The aim is to find the pressure at which CdFe4PbB4 (Cmmm) has a mean nearest-neighbour distance of 2.0885 Å, within 0.0030 Å. The runs use PET-OMat-S in UPET 0.3.1. Calculations are available only at 0, 4, 8 and 16 GPa.

The first run, at 4 GPa, gives 2.1046 Å. The result so far was too high. Since pressure usually brings the atoms closer together, the next run used 16 GPa. It gave 2.0573 Å. By a linear estimate, the target lies at about 8.1 GPa. The run is made at 8 GPa, the nearest possible setting. It yields 2.0865 Å. This is close enough to the target. The search took three runs in all.